The question here is at which biaxial strain in the (010) plane the minimum direct gap of AlGaIn2O6 (Cm) reaches 1.88 eV, within 0.01 eV. We'll answer it with PBEsol calculations in VASP. We can only run it at -0.5, 0, +0.5 and +1 %, so those are the settings to pick from.

The first run, at -0.5 %, gives 1.96 eV.

Too high on the first try, and that was at the end of the range, so there is nothing further in that direction. We go to +0.5 %, which comes out at 1.88 eV. That's within the tolerance of the target, so we can stop here.